**Finding the pressure that gives AlGaIn2S6 (P-6m2) the wanted change in volume per atom**

Our question is this: which pressure brings the change in volume per atom of AlGaIn2S6 (P-6m2) to -1.719 %, to within 0.080 %? To find out, we run calculations with PBEsol in the unnamed plane-wave code. Only the settings 0.5, 1, 1.5 and 2 GPa can be used for the runs, so we have to pick from this list.

The first run, at 2 GPa, gives -2.257 %. Here is what we know so far: the first run used the end of the range, and its value is too low. The remaining settings all lie on one side of it. Trying 1 GPa next, we get -1.168 %. With a straight line through the two latest results, we expect the target near 1.51 GPa. The nearest setting we have is 1.5 GPa, and there we get -1.725 %. That is close enough to the target of -1.719 %, so the search stops here after three runs.

The runs described so far are gathered in the table below, from first to last.

| pressure (GPa) | change in volume (%) |
|---|---|
| 2 | -2.257 |
| 1 | -1.168 |
| 1.5 | -1.725 |